At which number of layers does the band gap of WS2 (P6_3/mmc) reach 1.393 eV, within 0.040 eV? We answered this with calculations using rev-vdW-DF2 in VASP. The available runs are restricted to 1, 2, 3 and 5 layers, and intermediate settings were not computed.

A first calculation at 1 layer yields 1.893 eV.

With the first run at an extreme setting giving too high a value, there was only one way to go, and 2 layers was run next, giving 1.417 eV.

With this the target of 1.393 eV is met within the tolerance, and the search is complete.